This entry documents a search among 11 crystals that contain silicon for a density of states near the Fermi level of 0.696 states/eV per atom (tolerance 0.020 states/eV per atom), evaluating candidates individually with PBEsol in VASP.

Each candidate's volume per atom has already been calculated. The values are given in the table below.

| candidate | volume per atom (Å³) |
|---|---|
| MgAl2Si2 (P-3m1) | 18.825 |
| NbMoSiC (P3m1) | 12.954 |
| VPtSi (P6_3/mmc) | 13.497 |
| Nb4WSi5 (R-3m) | 16.329 |
| GaSi (I-4m2) | 16.529 |
| LiLaSi3 (I4mm) | 18.135 |
| VWSi2Ge2 (P4mm) | 13.764 |
| Mn3Co3Si2 (P-4m2) | 10.796 |
| ZrSiGe (C2/c) | 16.919 |
| Ni2Si (antifluorite) | 12.094 |
| W3SiC4 (P-43m) | 12.149 |

Among crystals that contain silicon, a larger volume per atom has mostly gone with a lower density of states near the Fermi level in earlier results, and the search uses this as a guide. The search starts with VWSi2Ge2, which gives 0.342 states/eV per atom. This result is too low. A crystal with a smaller volume per atom is therefore next. This is Mn3Co3Si2, with a volume per atom of 10.796 Å³. It gives 1.044 states/eV per atom. A straight line through the last two results puts the target at a volume per atom of about 12.267 Å³. Of the remaining candidates, W3SiC4 comes nearest (12.149 Å³) and gives 0.495 states/eV per atom. A linear estimate from the last two results places the target near a volume per atom of 11.654 Å³. The closest remaining candidate is Ni2Si, at 12.094 Å³, which yields 0.683 states/eV per atom. With this result the target of 0.696 states/eV per atom is met within the tolerance, and this crystal is therefore the answer.